Which biaxial strain in the (0001) plane brings the mean nearest-neighbour distance of YSc2In3N6 (P3m1) to 2.329 Å, within 0.002 Å? PET-MAD-S 1.6 calculations in UPET give the answer. Runs are possible only at -1, 0, +1 and +2 %.

A first run at +1 % yields 2.317 Å.

Stretching a crystal usually moves its atoms apart. With the current value too low, the next setting is +2 %, which yields 2.329 Å.

With 2.329 Å at +2 %, the target is reached after two runs.